Finding a crystal with a chosen Debye temperature among crystals that contain carbon

Among 16 crystals that contain carbon, we want one whose Debye temperature comes to 764.3 K, within 30.0 K. The calculations use PET-OMAD-S in UPET, one candidate at a time. Before we start, it helps to look at the volume per atom of each candidate. These values come from earlier calculations:

\begin{tabular}{lr}
\hline
candidate & volume per atom (Å³) \\
\hline
TaGeSnC (P3m1) & 17.96 \\
ZrHf2C3 (P-3m1) & 12.41 \\
HfMoCN (P-3m1) & 11.12 \\
TiW3C2N2 (P3m1) & 10.12 \\
TiVC2 (P4/mmm) & 9.27 \\
Hf2AlC (R-3m) & 16.29 \\
SiPb2C (P-4m2) & 23.59 \\
TiNbAlC (P-6m2) & 13.92 \\
Hf2Ta2NbC5 (Imm2) & 11.42 \\
Ge7Pb3C2 (Cm) & 22.44 \\
TaNb3Si2C6 (P3m1) & 12.78 \\
Ti2WMoCN (Pmm2) & 12.19 \\
Ti2VC3 (I4/mmm) & 9.49 \\
TaInC2 (P6\_3mc) & 15.07 \\
TaWCN (P31m) & 10.52 \\
TiNbC2 (P4/mmm) & 10.49 \\
\hline
\end{tabular}

Earlier results tell us something useful about crystals that contain carbon: when the volume per atom is larger, the Debye temperature is mostly lower. This guides which candidate we pick.

First we calculate TaWCN and get a Debye temperature of 571.8 K. To bring the value up, we go to a crystal with a smaller volume per atom: TiVC2, at 9.27 Å³. This gives 875.0 K. The linear estimate from the last two results is a volume per atom of about 9.73 Å³. Among those left, Ti2VC3 is nearest at 9.49 Å³, and its result is 856.5 K. The value is above the target. We move to a larger volume per atom and pick TiNbC2, with 10.49 Å³, which gives 745.9 K. TiNbC2 meets the target with 745.9 K, after four runs.